The minimum direct gap of LaScO3 (P3m1) is to be brought to 4.225 eV, with a tolerance of 0.007 eV, by varying the pressure. All values are obtained from r2SCAN calculations in GPAW 26.7.0. Calculations can be carried out at the following settings only: 0, 1.5, 3 and 4.5 GPa.

A starting value of 4.304 eV is obtained at 4.5 GPa. At the first setting, which lies at one end of those available, the value is too high. It follows that the next candidate is 3 GPa. This run gives 4.264 eV.

A straight line through the last two runs reaches the target at about 1.5 GPa. The nearest available setting is 1.5 GPa, which gives 4.220 eV. This value is accepted, as it lies within the tolerance of the target.